One by one, 12 crystals that contain aluminium are calculated with PET-OMat-S in UPET, with the goal of finding a Young's modulus of 122 GPa within 7 GPa. As a starting point, the following table gives the mean nearest-neighbour distance of each candidate, taken from earlier calculations.

\begin{tabular}{lrr}
\hline
candidate & structure & mean nearest-neighbour distance (Å) \\
\hline
Al4PN3 & P3m1 & 1.96 \\
Al2PN & Cm & 2.03 \\
Al2CoNi & Cmmm & 2.48 \\
Al5Cu & R-3c & 2.77 \\
Al4B4P3N5 & Pm & 1.78 \\
AlCuW2O8 & C2/c & 1.90 \\
AlCuO2 & R-3m & 1.89 \\
TiAl2 & fluorite & 2.69 \\
Al2GaAsN2 & Imm2 & 2.03 \\
Cr4AlS8 & F-43m & 2.23 \\
TiTaAl9Mo & Fmm2 & 2.69 \\
Al2AsP & P4/mmm & 2.60 \\
\hline
\end{tabular}

Within crystals that contain aluminium, earlier results link a larger mean nearest-neighbour distance to a lower Young's modulus in most cases, which offers a guide for the search.

1. We begin with TiAl2, for which the calculation gives 43 GPa.
2. That falls short of the target, which points to a smaller mean nearest-neighbour distance. The next candidate is Cr4AlS8 (2.23 Å), and it yields 128 GPa.

This crystal is therefore the one being looked for, and the search stops.